### Solution: choosing among films with (110) faces by electron affinity

Using PBEsol in VASP 6.6.1, we calculate the electron affinity of 14 films with (110) faces one by one until we find an electron affinity of 4.28 eV within 0.07 eV.

The table below lists the band gap for each candidate, taken from earlier calculations.

```
candidate        crystal structure                   film  band gap (eV)
Na2HF(110)                  P4/mmm                  7.0 Å           3.76
CaYAsS(110)                 P4/mmm                  5.7 Å           0.67
AlGaInP3(110)               C222_1                 15.9 Å           0.70
GeS2(110)                    I-42d                  5.9 Å           1.96
LiAlF4(110)                      –  9 Å, F at the surface           6.61
HfTiO4(110)                   C2/m                 10.9 Å           3.24
GaN(110)               zinc blende                  8.1 Å           1.53
Cd2Ge2As3P(110)                  –  8 Å, P at the surface           0.64
Sc3Ga2N5(110)               I4/mmm                  4.4 Å           0.50
CdSnAs2(110)                 I-42d                  6.5 Å           0.25
ZnSnSb2(110)                 I-42d                  4.4 Å           0.48
HgSe(110)              zinc blende                 13.0 Å           0.22
CdZnS2(110)                  I-42d                  4.0 Å           2.40
Ba2LiReO6(110)               Fm-3m                 11.4 Å           1.68
```

Earlier results for films with (110) faces show that those with a larger band gap mostly have a smaller electron affinity. We use this to decide which candidate to try next.

Starting with CaYAsS(110), we find an electron affinity of 3.48 eV.

With the value too low, the next choice is HgSe(110), which has a smaller band gap of 0.22 eV and gives 5.03 eV.

A linear estimate from the last two points suggests a band gap near 0.44 eV. The closest remaining candidate is ZnSnSb2(110), at 0.48 eV, which gives 4.33 eV.

This is the crystal that meets the target of 4.28 eV, so the search is complete.